We ask at which thickness of a film with (010) faces the density of states near the Fermi level of LiZrNbCu (Pmm2) reaches 0.914 states/eV per atom, within 0.004 states/eV per atom. PBE calculations in GPAW 26.7.0 answer this. Calculations are available only at 6.5, 10.9, 15.2 and 19.5 Å.

The first run, at 6.5 Å, gives 1.037 states/eV per atom.

The search began at an end of the available settings. That result exceeds the target. The next candidate is 10.9 Å, on the only side left. It yields 0.935 states/eV per atom.

This moves toward the target but falls short. At 15.2 Å, further on, the result is 0.925 states/eV per atom.

The last step went the right way but not far enough. The next run, at 19.5 Å, gives 0.916 states/eV per atom.

The result lies within the tolerance. The search ends after four runs.